Which biaxial strain in the (001) plane gives GaB2N3 (Imm2) a minimum direct gap of 3.02 eV within 0.01 eV? Runs with PBEsol in FLEUR answer this. Only the settings -1.6, -0.8, 0, +0.8 and +1.6 % are available for runs.

At +0.8 %: 3.05 eV.

The result is too high, but a single run does not give the direction. At +1.6 %: 3.02 eV. That matches 3.02 eV within tolerance, and the search stops here, after two runs.